**Searching crystals of three elements for a target band gap**

Which of 8 crystals of three elements reaches a band gap of 1.05 eV, to within 0.07 eV? Candidates are calculated in turn with PW91 in GPAW. All structures were first relaxed with PBEsol and then used for these calculations. Known values of mean atomic mass for the candidates are as follows.

```
candidate         mean atomic mass (u)
AlGa3Sb4 (Cm)                       90
MgZnO2 (P-6m2)                      30
GaAlAs2 (P-4m2)                     62
LaScO3 (Pnma)                       46
MgZnSe2 (P3m1)                      62
GaInSb2 (P3m1)                     107
Co6NiPt (P4/mmm)                    76
Al2GaP3 (I-4m2)                     36
```

Among crystals of three elements, a higher mean atomic mass mostly goes with a smaller band gap, according to earlier results. The search uses this trend to pick the next candidate.

The first candidate is GaInSb2, with a band gap of 0.00 eV. With the result below the target, the search moves to a lower mean atomic mass and takes AlGa3Sb4 (90 u), which gives 0.25 eV. From a linear estimate, the target should correspond to a mean atomic mass of about 36 u. Next is Al2GaP3, whose mean atomic mass of 36 u is nearest to that, giving 1.65 eV. This is too high, so a crystal with a higher mean atomic mass is next: GaAlAs2, with 62 u. It gives 1.08 eV. With this result the crystal sought is found, and no further candidates are examined.